This search looks for a crystal with a volume per atom of 16.0 Å³, within 0.4 Å³, among 11 crystals of the NiAs type. Each candidate is calculated separately with PBE as implemented in VASP 6.6.1. The table below gives the known mean atomic mass of every candidate.

```
candidate  mean atomic mass (u)
AuSn                     157.84
WSe                      131.41
PbS                      119.63
TaSi                     104.52
NbP                       61.94
PtPb                     201.14
PbSe                     143.09
PbO                      111.60
PtGe                     133.86
NaF                       20.99
NiTe                      93.15
```

The selection relies on a trend seen in earlier results for crystals of the NiAs type: a higher mean atomic mass mostly accompanies a larger volume per atom.

The first calculation, for NiTe, gives 18.6 Å³.

This is above the target, so a crystal with a lower mean atomic mass is taken next: NbP, with a mean atomic mass of 61.94 u. It gives 16.0 Å³.

The result agrees with the target of 16.0 Å³ within the tolerance, and this crystal is therefore the one that was sought.